Problem: which of 10 crystals of space group P6/mmm that contain boron has a Fermi velocity of 6.0 ×10⁵ m/s, within 0.1 ×10⁵ m/s? We calculate the Fermi velocity one candidate at a time, with PBE in FLEUR. The crystal structures were relaxed beforehand with PBEsol.

Each candidate's mean atomic mass is given below. These values are known before the search begins.

| candidate | mean atomic mass (u) |
|---|---|
| YB2 | 36.84 |
| NbB2 | 38.18 |
| LuB2 | 65.53 |
| WB2 | 68.49 |
| TaB2 | 67.52 |
| VB2 | 24.19 |
| CrB2 | 24.54 |
| ScB2 | 22.19 |
| MnB2 | 25.52 |
| MoB2 | 39.19 |

For crystals of space group P6/mmm that contain boron, earlier results link the mean atomic mass to the Fermi velocity. A higher mean atomic mass mostly comes with a higher Fermi velocity. The search follows this trend.

Step 1: calculate VB2. The result is 5.0 ×10⁵ m/s. That value is too low. A higher mean atomic mass should help, so we try YB2 (36.84 u). The result is 6.0 ×10⁵ m/s. The result agrees with the target 6.0 ×10⁵ m/s within the tolerance. The search ends with this crystal after two runs.